The question is which of 17 crystals of space group P6_3/mmc reaches a density of 12.4 g/cm³, to within 0.4 g/cm³. Each candidate is calculated in turn using PBE in VASP.

For every candidate, the mean atomic mass is known beforehand, as shown below.

```
candidate  mean atomic mass (u)
SiGe2                      57.8
Ga2Se                      72.8
VRhBr2                     78.4
BaC3                       43.3
ZrOs3                     165.5
PtMo2                     129.0
Hf3SiC                    115.1
Zr3H                       68.7
Cs2Cd                     126.1
GaSbTeSe2                  95.4
Li2H                        5.0
PtS2                       86.4
ZrHf2Ge2                  118.7
K3Os                       76.9
Nb2W                      123.2
Si3As                      39.8
RuAs3                      81.5
```

Earlier results for crystals of space group P6_3/mmc show that those with a higher mean atomic mass mostly have a higher density. This was used to guide the choice of the next candidate. The first candidate is SiGe2, and its density comes out as 5.3 g/cm³. Too low, so a crystal with a higher mean atomic mass is tried: Cs2Cd, at 126.1 u, which gives 2.7 g/cm³. Cs2Cd moves the result away from the target instead of closer, so other factors besides the mean atomic mass matter. The search goes on. Since the value is too low, the next candidate is ZrOs3, with a higher mean atomic mass of 165.5 u. Its result is 17.3 g/cm³. The result is above the target, so we choose a crystal with a lower mean atomic mass, namely PtMo2 (129.0 u). It gives 12.2 g/cm³. This crystal is therefore the one the search was looking for.